Aim of these runs: find the biaxial strain in the (0001) plane at which the in-plane stress of ScZnAlO4 (R3m) comes to -4.701 GPa within 0.400 GPa. Method: PET-OMat-S, program: UPET. I can only run the calculations at -1.5, -0.75, +0.75 and +1.5 %.

Starting point: +0.75 %, giving 2.085 GPa. More stretching needs more tensile stress. With the current value too high, that points me to -1.5 %, and the run there gives -4.636 GPa. That is within the tolerance, so I stop here after two runs.